To find a crystal among 13 crystals of space group Cmc2_1 whose band gap equals 5.1 eV within 0.2 eV, we calculated the band gap candidate by candidate using HSE06 in the unnamed code. Earlier calculations provide the formation energy for each candidate, and these values are collected in the following table.

```
candidate	formation energy (eV/atom)
ZrHf2AlN	-1.04
Ba2MgAs2	-1.21
Mg2CdSeS2	-1.28
Cu2GeSe2S	-0.36
Zn2GaNO2	-1.20
Sr2MgSb2	-1.07
Ag2SnTe2Se	-0.24
Ag2SiSe3	-0.36
LuTaO4	-3.27
ScTaO4	-3.21
Cu2SiS3	-0.58
MoP2	-0.62
NbBiO4	-2.12
```

The choice of candidates was guided by earlier results for crystals of space group Cmc2_1, in which a higher formation energy mostly goes together with a smaller band gap.

For the first candidate, Cu2GeSe2S, we obtain a band gap of 1.1 eV. The value falls short of the target, and we therefore selected ScTaO4, whose formation energy of -3.21 eV/atom is lower. Its calculation gives 5.1 eV. The crystal thus meets the target of 5.1 eV within the tolerance and is the one the search was aimed at.